Among 10 crystals of space group P-6m2, we look for an effective electron mass of 0.11 mₑ within 0.02 mₑ. Candidates are run one after another, with r2SCAN in GPAW. Here is the minimum direct gap of each candidate, taken from earlier calculations.

```json
[
  {"candidate": "BaAs", "minimum direct gap (eV)": 1.1},
  {"candidate": "Mg2PCl", "minimum direct gap (eV)": 1.7},
  {"candidate": "KCa4AsO3", "minimum direct gap (eV)": 1.9},
  {"candidate": "RbSrCO3F", "minimum direct gap (eV)": 4.8},
  {"candidate": "BaLiBi", "minimum direct gap (eV)": 0.8},
  {"candidate": "Lu2BeP2S", "minimum direct gap (eV)": 1.7},
  {"candidate": "KSrCO3F", "minimum direct gap (eV)": 4.7},
  {"candidate": "ScAlN2", "minimum direct gap (eV)": 2.3},
  {"candidate": "Y2BeP2S", "minimum direct gap (eV)": 1.7},
  {"candidate": "NaSrCO3F", "minimum direct gap (eV)": 4.2}
]
```

For crystals of space group P-6m2, those with a larger minimum direct gap mostly have a larger effective electron mass. We use this to choose the next candidate.

The search begins with NaSrCO3F. The result is 0.66 mₑ. This is too high, so we pick a crystal with a smaller minimum direct gap: BaLiBi, at 0.8 eV. It gives 0.12 mₑ. This crystal fits, and the search is done after two runs.